Adjusting share of Cs replaced by Rb to reach a target lattice parameter c in Cs2BrCl (P4/mmm)

For Cs2BrCl (P4/mmm), the share of Cs replaced by Rb is sought at which the lattice parameter c equals 7.036 Å to within 0.020 Å. The calculations employ PBE+D3 and were run in CP2K 2026.2. The runs are restricted to 0, 25, 50, 75 and 100 %, and no other settings are available.

The initial run was made at 100 % and produced 6.908 Å.

The starting setting was the most extreme one available. Its value fell short of the target. Settings on the far side do not exist, so the search moved the other way. With 75 %, the value is 7.037 Å. The tolerance is met, and the search is accordingly closed.